## H2SeO3 (P1): volume per atom as controlled by pressure

The question addressed here is what pressure gives H2SeO3 (P1) a volume per atom of 8.880 Å³, to within 0.090 Å³. Each step is a calculation with PET-MAD-S 1.6+D3(BJ), carried out in UPET 0.3.1. The available settings are limited to 0, 2, 4 and 6 GPa.

Run 1 is at 0 GPa and gives 10.774 Å³. The current value is too high, and pressure lowers the volume per atom. The search therefore continued with 2 GPa, which produced 9.840 Å³. From a linear estimate the target should lie at roughly 4.1 GPa. The run is made at 4 GPa, the closest available setting, and returns 9.273 Å³. The last two runs, joined by a straight line, point to about 5.4 GPa. Taking the nearest available setting, 6 GPa, gives 8.886 Å³. The result falls within the tolerance, which completes the search.